### Searching crystals that contain phosphorus for a target transverse speed of sound

We screened 10 crystals that contain phosphorus for a transverse speed of sound of 4.43 km/s, within 0.07 km/s, by calculating one candidate at a time with PBE+D3(BJ) in GPAW 26.7.0. For all candidates, the mean atomic mass was available beforehand and is listed below.

| candidate | mean atomic mass (u) |
|---|---|
| GaIn3P4 (P-43m) | 67.26 |
| Ga2AsP (P-4m2) | 61.34 |
| GaB3P4 (P-43m) | 28.26 |
| Al2GaAs2P (I-4m2) | 50.75 |
| InP (zinc blende) | 72.90 |
| In3AsP2 (I-4m2) | 80.22 |
| GaP (zinc blende) | 50.35 |
| Ga3As2P (P3m1) | 65.00 |
| AlP (zinc blende) | 28.98 |
| Ga4As3P (P-43m) | 66.83 |

Candidates were chosen according to earlier findings for crystals that contain phosphorus, in which a higher mean atomic mass mostly accompanied a lower transverse speed of sound.

We began with Ga2AsP, which gave 3.13 km/s. Since the value fell short of the target, the next candidate was chosen with a lower mean atomic mass. The calculation for AlP (28.98 u) yielded 4.45 km/s. This crystal was therefore identified as the one sought, and the search ended after two runs.